The question was which pressure brings the Fermi velocity of AlNi (CsCl type) to 7.53 ×10⁵ m/s, give or take 0.01 ×10⁵ m/s. I answered it with WC runs in FLEUR. The structures were relaxed first, with r2SCAN. These calculations used them as they were. We can only run it at 0, 4, 8 and 12 GPa.

First I tried 0 GPa. The result was 7.45 ×10⁵ m/s.

The value from the first run was too low, and that run already used an extreme setting. So the search can only go one way. 8 GPa comes next and gives 7.61 ×10⁵ m/s.

From the last two runs, a linear estimate gives roughly 4.0 GPa. So I ran 4 GPa, the nearest setting. That gave 7.53 ×10⁵ m/s.

This lies within the tolerance of the target. The search took three runs.